At what biaxial strain in its plane is the maximum zone-centre phonon frequency without LO shift of C (single layer) equal to 1644 cm⁻¹, within 10 cm⁻¹? We settle this with PBEsol calculations in VASP. Only the settings -2.4, -1.2, 0, +1.2 and +2.4 % can actually be computed here.

A first run at 0 % comes out at 1579 cm⁻¹. The value is too low, and one run alone does not show the direction, so we add a run at +2.4 %. Result: 1444 cm⁻¹. Drawing a straight line through the last two results, we expect the target at about -1.2 %. At -1.2 %, the nearest setting we can use, the result is 1651 cm⁻¹. This lands close enough to 1644 cm⁻¹, and we stop.

All runs so far, listed in the order they were done:

```
strain (%)  max. phonon at Γ, no LO shift (cm⁻¹)
0                                           1579
2.4                                         1444
-1.2                                        1651
```